Question for this entry: at which biaxial strain in the (111) plane does the Fermi velocity of AlRu (CsCl type) come to 5.383 ×10⁵ m/s (within 0.007 ×10⁵ m/s)? I answer it with PBE runs in CP2K 2026.2. The settings open to me are -0.5, 0, +0.5 and +1 %, and nothing else.

The first run, at 0 %, gives 5.429 ×10⁵ m/s. Above target. One run is not enough to choose a direction, so next is -0.5 %, giving 5.466 ×10⁵ m/s. The linear estimate from the last two runs is about +0.62 %. I used +0.5 %, the closest setting, and got 5.383 ×10⁵ m/s. That matches 5.383 ×10⁵ m/s within tolerance. Done.